The question is at which pressure the density of MgGeO3 (C2/c) reaches 4.411 g/cm³, within 0.020 g/cm³. I answer it with rigid-ion Morse calculations in LAMMPS 22 Jul 2025. My calculations are restricted to the settings 0, 1.5, 3, 4.5 and 6 GPa, so I cannot evaluate any value in between.

Run 1 is at 0 GPa. It gives 4.147 g/cm³. The last run left the value too low. Given that pressure raises the density, the next setting should be 1.5 GPa. With it I get 4.284 g/cm³.

I estimate the target at about 2.9 GPa with a straight line through the previous two runs. Running at 3 GPa, the nearest setting, I obtain 4.359 g/cm³. From a straight line through the last two results, I expect the target near 4.0 GPa. At 4.5 GPa, the nearest setting I can use, the result is 4.420 g/cm³. With this the target is met, and I close the search after four runs.

The following table records each of the runs above, in the order in which they were made.

```
pressure (GPa)  density (g/cm³)
0                         4.147
1.5                       4.284
3                         4.359
4.5                       4.420
```